At which strain along [001] under uniaxial stress does the uniaxial stress of TaV2 (cubic Laves) reach 3.7 GPa, within 0.4 GPa? This was determined by PET-MAD-S 1.6 calculations in UPET 0.3.1. Calculations are available only at -1.5, -0.75, +0.75 and +1.5 %.

At -0.75 %, the initial calculation yields -1.8 GPa. The result up to this point is too low. Given that more stretching needs more tensile stress, the setting +0.75 % is taken next, and it gives 1.7 GPa. From a linear estimate based on the last two runs, about +1.61 % is expected to give the target. The calculation is therefore run at +1.5 % and returns 3.4 GPa. As this lies within the tolerance around the target value, 3.7 GPa, the search stops here after three runs.